### Finding the biaxial strain in the (0001) plane that gives Al4TeSe2S (P3m1) a chosen volume per atom

The question here is at which biaxial strain in the (0001) plane the volume per atom of Al4TeSe2S (P3m1) reaches 25.0 Å³, within 0.1 Å³. I answered it with PBE+D2 calculations in Quantum ESPRESSO 7.5. The calculations can only be done at -1.5, -0.75, 0, +0.75 and +1.5 %.

The first run, at 0 %, gives 25.2 Å³. So far the result is too high. Since stretching a crystal usually gives it more volume, the next setting should be −0.75 %. The run with −0.75 % gives 24.9 Å³. This result is within the tolerance of the target. The search ends here. Between the runs, an interpolation puts exactly 25.0 Å³ at about −0.500 %.